We search 12 crystals of space group P-3m1 that contain oxygen for a mean nearest-neighbour distance of 1.92 Å, within 0.03 Å, calculating one candidate at a time with PET-OMAD-S in UPET.

Here is the mean atomic mass for all the candidates, known before we begin:

```
candidate   mean atomic mass (u)
Zr2NbO6                       41
Ba3MgNb2O9                    51
Y2SeO2                        58
LuYO3                         62
Y2O3                          45
Al2GaInO6                     33
La2SeO2                       78
K3NaS2O8                      24
MoTe2O9                       41
BaSrO2                        64
Sr2CaO3                       44
Bi2O3                         93
```

Among crystals of space group P-3m1 that contain oxygen, a higher mean atomic mass mostly goes with a larger mean nearest-neighbour distance, judging by earlier results. That guides our choice here. We begin with Zr2NbO6 and get 2.15 Å. That lands too high. We choose K3NaS2O8, which has a lower mean atomic mass of 24 u, and get 1.81 Å. The linear estimate from our last two results points to a mean atomic mass of about 29 u. We take Al2GaInO6, nearest at 33 u, and get 1.92 Å. This crystal meets 1.92 Å, and we need to look no further.